At which biaxial strain in its plane does the film height of In6TeSe3S2 (single layer) reach 5.679 Å, within 0.009 Å? This is answered here by calculations with PET-MAD-S 1.6 in UPET. For reference, the available settings are -1.2, 0, +1.2 and +2.4 %, and no others.

A first run is made at 0 %. The result is 5.620 Å. That lies too low. To see how the value responds, a second run follows at -1.2 %, giving 5.674 Å. That is close enough to the target of 5.679 Å, and the search stops here.